## Tuning the share of S replaced by Se to reach a chosen longitudinal speed of sound in Mg2GaAgS4 (Pmn2_1)

Take Mg2GaAgS4 (Pmn2_1). We change its share of S replaced by Se until the longitudinal speed of sound is 4.172 km/s, within 0.030 km/s. The calculations are PET-MAD-S 1.6, done in UPET. Nothing between the listed points is computed. The available settings are 37.5, 50, 87.5 and 100 %.

Start with 37.5 %. The value comes out at 4.617 km/s. With the extreme setting yielding an excessive value in the first run, the remaining candidates all lie on a single side. The subsequent calculation at 50 % returns 4.503 km/s. Draw a straight line through the last two runs. It hits the target at about 86 %. The nearest setting we can use is 87.5 %, and it gives 4.161 km/s. That is close enough to the target. The search took three runs.

Here are all the runs from above, in the order they were made.

| share replaced (%) | longitudinal speed of sound (km/s) |
|---|---|
| 37.5 | 4.617 |
| 50 | 4.503 |
| 87.5 | 4.161 |